## Finding a crystal with a target ionisation energy among films that contain aluminium

Among 13 films that contain aluminium, I looked for one with an ionisation energy of 7.054 eV (within 0.050 eV), calculating candidates one by one with r2SCAN in GPAW. Earlier calculations provide the band gap for every candidate, as shown in the following table.

```
candidate        crystal structure    film  band gap (eV)
AlBSbN(11-20)                 P3m1   6.8 Å           0.64
AlGa4As5(010)                   Cm   8.1 Å           1.37
AlGaSbAs(11-20)                R3m   6.3 Å           0.38
AlInTl2Se4(100)              I-42m  12.0 Å           1.19
Al2InAs3(11-20)               P3m1   8.2 Å           1.53
AlIn2SbAs2(100)               Imm2   8.5 Å           1.27
AlP(11-20)                wurtzite  11.6 Å           2.23
AlBSb2(11-20)                  R3m   4.0 Å           1.35
GaAlAs2(11-20)                 R3m  12.2 Å           1.30
GaAlSb2(010)                Pmc2_1   7.5 Å           1.00
Al2GaSb2As(010)               Imm2  19.1 Å           0.79
Al2O3(100)                    C2/m  22.9 Å           5.26
AlGa2As3(110)               Cmc2_1  11.8 Å           1.64
```

The choice of the next candidate is guided by earlier results for films that contain aluminium, in which a larger band gap mostly coincided with a higher ionisation energy. Starting with AlGa4As5(010), the result is 5.340 eV. Since the result is below the target, I chose a crystal with a larger band gap, namely AlP(11-20) (2.23 eV), which gave 6.020 eV. The value is too low. Moving to a larger band gap, the next candidate was Al2O3(100), with 5.26 eV, and it gave 7.082 eV. That matches the target of 7.054 eV, so this crystal is the one looked for.